The question now is at which biaxial strain in the (001) plane the density of Ge5Sn (C2/m) reaches 5.198 g/cm³, to within 0.007 g/cm³. I answer it with PBE calculations in VASP 6.6.1. My calculations are limited to the following settings: -1, -0.5, 0, +0.5 and +1 %.

At 0 % I obtain 5.161 g/cm³.

The value so far is too low. Since stretching a crystal usually lowers its density, I move to -0.5 %, which gives 5.193 g/cm³. That meets the target 5.198 g/cm³ within the tolerance, and I stop.